## Finding the biaxial strain in its plane that gives ZrHfS4 (single layer) a target ionisation energy

The target here is an ionisation energy of 6.41 eV for ZrHfS4 (single layer), accepted within 0.01 eV. Runs at different values of the biaxial strain in its plane are calculated with PBEsol in ABINIT until one meets it. Runs are available only at the following settings: 0, +0.75, +1.5 and +3 %.

A first run is made at 0 %. It gives 6.36 eV. Because the first run was made at an extreme setting and came out too low, every remaining choice lies on one side of it. The workflow therefore moves to +0.75 %, and this run returns 6.41 eV. This value matches 6.41 eV within the tolerance, which ends the search.